The task is to find the pressure at which the volume per atom of InAgS2 (R-3m) reaches 17.7 Å³, within 0.1 Å³. We answer it with PBEsol calculations in the unnamed plane-wave code. Calculations are available only at 0, 4, 8 and 16 GPa, so the answer has to be chosen from among these settings.

A first calculation at 0 GPa yields 19.2 Å³.
As the value we have is too high, we use the fact that pressure lowers the volume per atom to decide where to go next. This points to 4 GPa, for which the calculation gives 18.3 Å³.
On a straight line through the last two points, the target lies at about 6.7 GPa. The closest setting we can use is 8 GPa, and there the result is 17.7 Å³.
Since this lies within the tolerance of the target value, we stop here, having made three runs in total.